Adjustment of the band gap of ScAlIn2O6 (Cm) by strain along [100] under uniaxial stress

At which strain along [100] under uniaxial stress does the band gap of ScAlIn2O6 (Cm) come to 2.23 eV, to within 0.01 eV? Calculations with PBE in VASP are used to answer this. Calculations are available only at the following settings: -3, -2, -1 and 0 %.

The initial setting is -2 %, and the corresponding result is 2.27 eV.

This is above the target. Since a single run does not show which direction to take, a second run is made at -1 %. It gives 2.23 eV.

With this result inside the tolerance, the search is complete after two runs.